## The pressure at which YTaO4 (P-4m2) reaches a set mean nearest-neighbour distance

The mean nearest-neighbour distance of YTaO4 (P-4m2) depends on the pressure. The aim is a value of 2.1379 Å, within 0.0005 Å. The runs use SevenNet-l3i5 in SevenNet 0.13.0. Calculations are available only at 0, 1.5, 3, 4.5 and 6 GPa.

The starting point is 1.5 GPa. There the value is 2.1335 Å. The value so far is below the target. The direction of change is not yet known. A second run at 3 GPa gives 2.1364 Å. Further in the same direction lies 4.5 GPa. The run there gives 2.1387 Å. No setting meets the tolerance. The target of 2.1379 Å falls between the results for 3 GPa and 4.5 GPa. These two settings are neighbours. 4.5 GPa comes closest, at 2.1387 Å. Linear interpolation puts the target at about 4.0 GPa.